This part of the data set asks which of 11 zirconium vacancies has a defect formation energy of 2.945 eV, within 0.400 eV. The defect formation energy is calculated for one candidate at a time with PBEsol in VASP.

Listed below is the outward shift of the neighbours for each candidate, known from calculations carried out earlier.

```
candidate  crystal structure                                                                defect  mean outward shift of neighbours (Å)
ZrTiN2                  R-3m                                          Zr vacancy, cell of 27 atoms                                  0.04
ZrHfMo4                F-43m                                          Zr vacancy, cell of 23 atoms                                 -0.01
Zr6C5N                 P-3m1                            Zr vacancy (site 3 of 3), cell of 35 atoms                                  0.12
ZrHf                 WC type  Zr vacancy, +3% biaxial strain in the (0001) plane, cell of 35 atoms                                 -0.03
ZrHf2C3                P-3m1                                          Zr vacancy, cell of 23 atoms                                  0.09
ZrAl2               P6_3/mmc                                          Zr vacancy, cell of 35 atoms                                  0.01
Zr3Hf                  P-6m2                          Zr vacancy (next to 12 Zr), cell of 35 atoms                                 -0.02
ZrTe                 WC type                                          Zr vacancy, cell of 35 atoms                                 -0.04
Zr2TaC3                P-3m1                                          Zr vacancy, cell of 23 atoms                                  0.07
ZrNCl                      –                                   Zr vacancy, sheet, cell of 23 atoms                                  0.12
Zr2SiGeO8                I-4                            Zr vacancy (site 2 of 2), cell of 23 atoms                                  0.20
```

The choice of candidates is guided by earlier results for zirconium vacancies. In these, a larger outward shift of the neighbours has mostly come with a higher defect formation energy. The search begins with the Zr vacancy in ZrAl2, which gives 1.536 eV. To bring the result up, the search picks a crystal with a larger outward shift of the neighbours: the Zr vacancy in ZrTiN2 (0.04 Å). It gives 2.902 eV. This crystal meets the target of 2.945 eV, which ends the search.